**Choosing the strain along [11-20] under uniaxial stress for a target electronic permittivity in MoS2 (P6_3/mmc)**

The task is to find the strain along [11-20] under uniaxial stress at which the electronic permittivity of MoS2 (P6_3/mmc) reaches 12.790, within 0.007. We answer this with PBE+D3(BJ) calculations in the unnamed code. The settings we are able to run are -1.5, -0.75, 0, +0.75 and +1.5 %, and no others.

The first run, at 0 %, gives 12.751. We are below the target and do not yet know which way to go, so we also run at +0.75 %. That gives 12.792. This is within the tolerance of the target, so the search stops here. Between the runs, an interpolation puts exactly 12.790 at roughly +0.713 %.